Aim: find the share of Ga replaced by Al at which Ga6In2As5N3 (Pm) has a density of 4.5 g/cm³ (tolerance 0.1 g/cm³). Method: PET-MAD-S 1.6, run in UPET. We are restricted to 0, 33.3, 66.7, 83.3 and 100 %. Any other setting cannot be run.

Run 1, at 83.3 %, gives 4.8 g/cm³.

Too high so far, and one run does not show which way to move. Second run at 33.3 %: 5.4 g/cm³.

The value moved the wrong way. Switched to the opposite side, 100 %, which gives 4.6 g/cm³.

This is close enough to 4.5 g/cm³, so the search ends here, after three runs.